**Worked example: choosing from crystals of space group R3m by shear modulus**

Which of 15 crystals of space group R3m has a shear modulus of 100 GPa, to within 1 GPa? The shear modulus is calculated with PET-MAD-S 1.6+D3(BJ) in UPET 0.3.1, one candidate at a time.

From earlier calculations, the mean nearest-neighbour distance of each candidate is already known, as listed below.

```
candidate    mean nearest-neighbour distance (Å)
LiGaTeS                                    2.352
Al7GaP8                                    2.357
Ga5SbAs4                                   2.456
AlGa4P5                                    2.348
Zn5Te3Se2                                  2.524
ScBiTe3                                    2.954
ZnAlPS                                     2.308
Cd3Hg2Se2S3                                2.561
ScBiTe2Se                                  2.896
ZnSiN2                                     1.771
Al5AsP4                                    2.367
ScSbTeSe2                                  2.763
GaInSeS                                    2.497
MoSeS                                      2.447
GaInTe2                                    2.686
```

We are guided by earlier results for crystals of space group R3m: within this group, a larger mean nearest-neighbour distance mostly goes with a lower shear modulus.

The search opens with Ga5SbAs4, which gives 39 GPa.

That is too low, so we turn to a crystal with a smaller mean nearest-neighbour distance: ZnAlPS, whose mean nearest-neighbour distance is 2.308 Å. It gives 42 GPa.

Too low, so a smaller mean nearest-neighbour distance is wanted. We take ZnSiN2 (1.771 Å), which yields 100 GPa.

This crystal is therefore the one we wanted, found after three runs.